**AgBr (rock salt): electron affinity as controlled by thickness of a film with (001) faces**

The question addressed here is what thickness of a film with (001) faces gives AgBr (rock salt) an electron affinity of 4.46 eV, to within 0.01 eV. Each step is a calculation with PBE, carried out in ABINIT. The available settings are limited to 5.8, 8.8, 11.7 and 14.6 Å.

Run 1 is at 8.8 Å and gives 4.57 eV.

As the result exceeds the target and one run cannot indicate the way to go, a further calculation is done at 5.8 Å, with a result of 4.46 eV. This meets the target within the tolerance, and the search finished after two runs.